At which biaxial strain in the (001) plane does the density of Ba2SrTi3O9 (Cmmm) reach 5.53 g/cm³, within 0.01 g/cm³? I ran SevenNet-l3i5 calculations in SevenNet 0.13.0 to find out. The settings we could run are -2, -1, 0, +1 and +2 %. Nothing in between was computed.

Run 1 at -2 % comes out at 5.74 g/cm³. Stretching a crystal usually lowers its density. Given that the value is too high, 0 % is the sensible next setting, and it gives 5.60 g/cm³. The last two runs, joined by a straight line, hit the target at roughly +1.0 %. +1 % is the nearest setting I can use, and it gives 5.53 g/cm³. That meets the target of 5.53 g/cm³ within the tolerance. The search is finished.